Finding the pressure that gives MoSi2 (Fddd) a target volume per atom

Target: a volume per atom of 12.92 Å³ for MoSi2 (Fddd), within 0.03 Å³. Setting varied: pressure. Each run is calculated with PBEsol in the unnamed code. Only the settings -2, -1, 0, 0.3, 1.5, 3, 5, 7.5 and 10 GPa are supported for runs.

The first run, at 0 GPa, gives 13.23 Å³. The result is too high, and because pressure lowers the volume per atom, the search moves to 0.3 GPa. This run gives 13.21 Å³.

The linear estimate from the last two runs is about 4.65 GPa. The run at 5 GPa, the closest available setting, gives 12.94 Å³. With this result inside the tolerance, the workflow finishes after three runs.